Which of 13 crystals of space group P1 that contain arsenic reaches a Debye temperature of 257 K, within 8 K? To answer this, I computed the Debye temperature of one candidate at a time with PET-OMat-S in UPET. The following table lists the mean atomic mass, already known for every candidate.

```
candidate       mean atomic mass (u)
In4As2PN                       81.76
Ga4In2As3P3                    68.85
Al2In4As5P                     76.57
Al3Ga2In3As2P6                 56.28
Al2InB3Sb5As                   73.74
MgAg2HgAs2S6                   65.24
AlGa2In3As6                    80.03
Al5Ga2InAs2P6                  45.30
Fe4Sb3AsS4                     65.99
Al4Sb2AsP                      57.17
AlGa10InSb8As4                 88.03
AlGa3Sb2As2                    78.69
ZnAg2HgAs2S6                   68.66
```

Among crystals of space group P1 that contain arsenic, a higher mean atomic mass has in earlier calculations mostly gone together with a lower Debye temperature, and I relied on this to choose the next candidate.

The search opened with Al4Sb2AsP, which yielded 345 K.

The value exceeds the target. I therefore chose a candidate with a higher mean atomic mass, namely Ga4In2As3P3 (68.85 u), and obtained 316 K.

With the result too high, I selected AlGa3Sb2As2, which has a higher mean atomic mass of 78.69 u. It yielded 283 K.

A linear estimate from the last two results places the target near a mean atomic mass of 86.44 u. The nearest remaining candidate is AlGa10InSb8As4, with 88.03 u, which gave 258 K.

This agrees with 257 K within the tolerance, so no further candidates needed to be examined.